**Searching crystals of space group C2/m for a given longitudinal speed of sound**

Search among 11 crystals of space group C2/m for a longitudinal speed of sound of 7.272 km/s, within 0.100 km/s. Each longitudinal speed of sound is calculated separately, with PET-OMat-S in UPET. We start from known values. Earlier calculations give the following mean nearest-neighbour distance for the candidates:

```
candidate,mean nearest-neighbour distance (Å)
Ru3OsP8,2.29
Ti2Ta3C5,2.19
Ti3V3C2N4,2.04
Ir3RuSi8,2.46
Ni2Cu5,2.51
Fe2Ni2Mo,2.43
ZrHf2WC4,2.26
Zr2Hf3C5,2.33
MnFe3,2.48
Nb4VN5,2.15
ZnCuS2,2.33
```

Among crystals of space group C2/m, earlier results link the two properties. When the mean nearest-neighbour distance is larger, the longitudinal speed of sound is mostly lower. The choice follows this.

ZrHf2WC4 is calculated first. It gives 6.484 km/s.

Since the result is too low, the next candidate has a smaller mean nearest-neighbour distance. This is Ti2Ta3C5, with 2.19 Å. Its result: 7.046 km/s.

From the last two results, a straight line gives a mean nearest-neighbour distance of about 2.16 Å. The candidate Nb4VN5, at 2.15 Å, is nearest. It gives 7.307 km/s.

Nb4VN5 gives 7.307 km/s. This meets the target of 7.272 km/s. The search took three runs.